For ZrTi3O8 (P2), we want a volume per atom of 10.604 Å³ (within 0.006 Å³) and ask which strain along [001] under uniaxial stress gives it. Calculations with PBEsol in the unnamed plane-wave code were used to find out. The runs were limited to -1.6, -0.8, 0, +0.8 and +1.6 %, so no other settings were available to us.

The first run, at +0.8 %, gives 10.697 Å³.
So far the value is too high. We know that stretching a crystal usually gives it more volume, so the next step was -0.8 %, which gave 10.634 Å³.
Drawing a straight line through the last two results puts the target near -1.56 %, so we ran the closest available setting, -1.6 %, and got 10.601 Å³.
That is within the tolerance, so the search stops here.